In this section, the share of Al replaced by Ga was sought at which the volume per atom of Al2O3 (R-3c) reached 9.3 Å³ to within 0.1 Å³. The runs were made with LDA in ABINIT. Calculations could be performed at 0, 25, 50, 75 and 100 %, and at these settings alone.

The search began at 50 %, where the value came out at 8.8 Å³. As the result lay below the target and the direction was not yet known, a second run was made at 0 %. This gave 8.3 Å³.

A linear estimate from the last two runs placed the target near 100 %. The run was made at the nearest available setting, 100 %, and gave 9.4 Å³. Since the value was within the tolerance, the search concluded, having required three runs in all.